## Finding the pressure that gives MoSnSe4 (P-3m1) a chosen mean nearest-neighbour distance

Using PBE+D3(BJ) in VASP 6.6.1, we look for the pressure that brings the mean nearest-neighbour distance of MoSnSe4 (P-3m1) to 2.635 Å, within 0.001 Å. The set of possible runs is fixed: 0, 1, 2 and 3 GPa.

The search begins with a run at 0 GPa, giving 2.646 Å. The current value is too high. It is known that pressure usually brings the atoms closer together, so 2 GPa is the sensible next step. The run at 2 GPa gives 2.635 Å. That is close enough to the target of 2.635 Å, and the search stops after two runs.